## Search of crystals that contain tantalum by minimum direct gap

Task: among 9 crystals that contain tantalum, find one with a minimum direct gap of 1.800 eV, within 0.070 eV. Each candidate is calculated in turn with r2SCAN in VASP. All structures had been relaxed with LDA first. That is a different method from the one used here. The candidates and their known mean atomic mass are listed here.

| candidate | structure | mean atomic mass (u) |
|---|---|---|
| Ta3N5 | Imm2 | 77 |
| Ta2O5 | C2/m | 63 |
| K3TaSb2O9 | P-3m1 | 46 |
| Ca2TaBiO6 | I4/m | 57 |
| Ta2Zn4O9 | P-3c1 | 51 |
| LuTaGe2O6 | Fm-3m | 60 |
| TaMnAlCo | F-43m | 80 |
| K2Li8TaNbO10 | P1 | 26 |
| Ta2O5 | I4/mmm | 63 |

Earlier results for crystals that contain tantalum help here. In these, the minimum direct gap is mostly smaller when the mean atomic mass is higher.

First candidate: K3TaSb2O9. Result: 2.510 eV.

This is too high, so we need a higher mean atomic mass. Ca2TaBiO6 has 57 u. Its result is 2.751 eV.

Ca2TaBiO6 went the wrong way, against the rule of thumb. The mean atomic mass alone does not decide the result. We continue. Since the result is too high, the next candidate has a higher mean atomic mass. For Ta3N5 (77 u), we obtain 1.766 eV.

The result meets 1.800 eV. This is the crystal we sought, found after three runs.